The goal is a minimum direct gap of 3.0 eV, within 0.1 eV, among 11 films with (11-20) faces. We calculate candidates one by one with r2SCAN in the unnamed code. For each candidate, we already know the mean nearest-neighbour distance from previous calculations. The table collects these values.

| candidate | crystal structure | film | mean nearest-neighbour distance (Å) |
|---|---|---|---|
| GaInF6(11-20) | R-3 | 12.9 Å | 1.889 |
| BaSb2O6(11-20) | P-31m | 10.8 Å | 2.029 |
| ScInSe2(11-20) | R3m | 7.6 Å | 2.637 |
| AlGa2In2Sb5(11-20) | R3m | 6.8 Å | 2.705 |
| In5Sb2P3(11-20) | R3m | 4.3 Å | 2.582 |
| InN(11-20) | wurtzite | 5.4 Å | 2.094 |
| LiAlO2(11-20) | R-3m | 11.2 Å | 1.889 |
| CdHgTeSe(11-20) | P3m1 | 6.8 Å | 2.657 |
| RbPb2AsBr2(11-20) | P-6m2 | 6.4 Å | 3.036 |
| Ga5As2P3(11-20) | R3m | 7.9 Å | 2.353 |
| BaSr2PbO4(11-20) | – | 8 Å, Pb at the surface | 2.309 |

We choose candidates using a trend from earlier results for films with (11-20) faces: where the mean nearest-neighbour distance is larger, the minimum direct gap is mostly smaller.

First comes Ga5As2P3(11-20), with a result of 1.9 eV.

The value falls short, and BaSb2O6(11-20) (mean nearest-neighbour distance 2.029 Å, which is smaller) comes next, giving 3.0 eV.

This crystal meets the target of 3.0 eV, so the search ends after two runs.